**Screening of crystals of four elements by band gap**

This section looks for a band gap of 4.0 eV, to within 0.2 eV, among 11 crystals of four elements. The band gap of each candidate is computed separately with rSCAN in Quantum ESPRESSO 7.5. Structural relaxation was done separately, with r2SCAN, before these calculations.

The following table lists the mean atomic mass of each candidate, which is already available.

```
candidate           mean atomic mass (u)
HfTiMo2Si8 (P2)                    53.58
BaSrTi2O6 (I4mm)                   41.67
TaAlNiRu (P4mm)                    91.92
NaAgCO3 (P6_3/mmc)                 31.81
Sr2HfTiO6 (Amm2)                   49.76
MgTi2ZnO6 (C2/c)                   28.14
YTi2AuO6 (Pmn2_1)                  47.76
KAuH2S2 (Pm)                       50.37
Ba2ZrHfS6 (P2_1/c)                 73.67
BaSrHf2O6 (Cmcm)                   67.79
BaCaZr2O6 (I-42m)                  45.59
```

For crystals of four elements, earlier results indicate that the band gap is mostly smaller where the mean atomic mass is higher. The choice of candidates follows this.

Starting with NaAgCO3, the result is 1.5 eV.

This lies below the target. With its lower mean atomic mass of 28.14 u, MgTi2ZnO6 is calculated next and gives 4.1 eV.

With a result inside the tolerance, this is the crystal sought, found after two runs.